## AlIn2SbAs2 (P3m1): adjusting biaxial strain in the (0001) plane to reach a required mean nearest-neighbour distance

At which biaxial strain in the (0001) plane does the mean nearest-neighbour distance of AlIn2SbAs2 (P3m1) reach 2.5714 Å, within 0.0010 Å? This is answered by calculations with r2SCAN in VASP. Runs can be carried out at -2.4, -1.6, -0.8 and 0 %, and at no other setting.

We begin at 0 %, which yields 2.5882 Å.

The current value is too high, and stretching a crystal usually moves its atoms apart. Accordingly, −0.8 % is chosen next. It gives 2.5815 Å.

Continuing in the same direction, the next run is at −1.6 %, giving 2.5749 Å.

A linear estimate gives about −2.02 %. The next run uses the nearest available setting, −2.4 %, and yields 2.5684 Å.

No setting meets the target. The target of 2.5714 Å lies between the results for −2.4 % and −1.6 %, which are neighbouring settings, but neither result is within the tolerance. The closest is −2.4 %, with 2.5684 Å. A straight line between the two results reaches 2.5714 Å at about −2.03 %.

In order of execution, the runs described above are as follows.

```
strain (%)  mean nearest-neighbour distance (Å)
0                                        2.5882
−0.8                                     2.5815
−1.6                                     2.5749
−2.4                                     2.5684
```